My goal was to find, among 14 crystals that contain silicon, one whose mean nearest-neighbour distance comes to 2.560 Å within 0.030 Å. I ran PBEsol calculations in Quantum ESPRESSO for one candidate at a time.

The mean atomic mass is already known for every candidate, and I list it below.

```
candidate      structure  mean atomic mass (u)
MgSiAs2           Pna2_1                  50.6
Si5SnC6             P3m1                  27.6
TiWSi2              Imm2                  72.0
HgRu2Si           P4/mmm                 107.7
In2SiGeO7             Cm                  40.2
TaNbW2Si6Ge2          Pm                  79.6
SiGe2PbO8           Cmmm                  42.4
ZrTiVSi3            Amm2                  45.7
La2CuAgSi2         P-6m2                  84.2
Co2NiPtSi2Ge2       Pmm2                  71.6
ZrSiO4              Pmmm                  30.6
SiGe               P-6m2                  50.4
ZrSi2Ge2C           P3m1                  50.8
SiGePb2O8           Cmm2                  53.6
```

Among crystals that contain silicon, a higher mean atomic mass has mostly gone with a larger mean nearest-neighbour distance in earlier results. I let that steer which candidate to try.

I started with ZrSi2Ge2C, whose mean nearest-neighbour distance came out at 2.208 Å. Too low. Next I took TiWSi2, whose mean atomic mass is higher (72.0 u), and got 2.563 Å. So this one fits, and I did not need to look further.